**Target shear modulus among crystals that contain carbon**

The aim is to find, among 13 crystals that contain carbon, one with a shear modulus of 64 GPa (tolerance 3 GPa). Candidates are calculated one by one using PET-MAD-S 1.6 in UPET. The candidates and their formation energies, as obtained in earlier calculations, are as follows:

\begin{tabular}{lr}
\hline
candidate & formation energy (eV/atom) \\
\hline
CaAs2C (R-3m) & 0.10 \\
Si5Ge3SnC3 (Pm) & 0.30 \\
Si5GePbC5 (Cm) & 0.37 \\
Nb5MoAs3C3 (P3m1) & -0.50 \\
Ta2Nb2MoC5 (R-3m) & -0.56 \\
Nb2V2CN3 (Cmmm) & -1.03 \\
Hf2NbCN2 (Imm2) & -1.50 \\
Zr2Nb2CN3 (R-3m) & -1.38 \\
TiWMoC2 (R3m) & -0.32 \\
Ti4InGeC2 (P-6m2) & -0.87 \\
VWC2 (P-6m2) & -0.26 \\
TaWSiC (P3m1) & -0.27 \\
Si3Ge2SnC2 (Cm) & 0.44 \\
\hline
\end{tabular}

Earlier results for crystals that contain carbon show that those with a higher formation energy mostly have a lower shear modulus, and this guided the choice of candidates.

Starting with Zr2Nb2CN3, the calculated shear modulus is 133 GPa.

With the result too high, the next choice is VWC2, which has a higher formation energy (-0.26 eV/atom). The calculation gives 92 GPa.

Too high. Moving to a higher formation energy, the search takes Si5Ge3SnC3, at 0.30 eV/atom, which returns 63 GPa.

As this is close enough to the target of 64 GPa, no further crystals were examined.